Identifying a crystal with a prescribed longitudinal speed of sound among crystals of space group Cmmm

The question considered here is which of 15 crystals of space group Cmmm reaches a longitudinal speed of sound of 7.189 km/s to within 0.200 km/s. Calculations in Quantum ESPRESSO 7.5 with PBEsol address it, candidate by candidate.

Earlier calculations provide the mean nearest-neighbour distance for every candidate. These values are collected below.

```
candidate  mean nearest-neighbour distance (Å)
Si3SnO8                                 1.8082
Al3Cu5                                  2.4870
SrCaPd4P4                               2.4910
TaMo3                                   2.7040
ScAsO4                                  1.8857
K2PtI2Br2                               2.7423
GePbO4                                  1.9476
TaW3                                    2.7254
NbAl6W                                  2.6853
TiAl6W                                  2.6743
Ta3NbC4                                 2.2141
Na2YS2F                                 2.4837
TiSiO4                                  1.8253
HfGeO4                                  1.9381
ScSbO4                                  2.0051
```

The choice of candidates draws on earlier results for crystals of space group Cmmm, which indicate that a larger mean nearest-neighbour distance mostly goes together with a lower longitudinal speed of sound.

Starting with ScSbO4, the calculated longitudinal speed of sound is 7.555 km/s. To lower the result, a candidate with a larger mean nearest-neighbour distance is selected, namely Ta3NbC4 (2.2141 Å). It yields 7.032 km/s. As this value is within the tolerance of the target, the search is concluded, and this crystal is the one sought.